Our aim is a mean nearest-neighbour distance of 2.2592 Å for HfN (rock salt), within 0.0006 Å. The setting to vary is the pressure, and each run is a PBE calculation in VASP. Runs can be done at 0, 1.5, 3 and 4.5 GPa, but not at any setting in between or beyond.

We start at 0 GPa and get 2.2672 Å.

The value we have is too high, and we know that pressure usually brings the atoms closer together. That points us to 3 GPa. This run gives 2.2590 Å. This lies within the tolerance, and we stop here after two runs.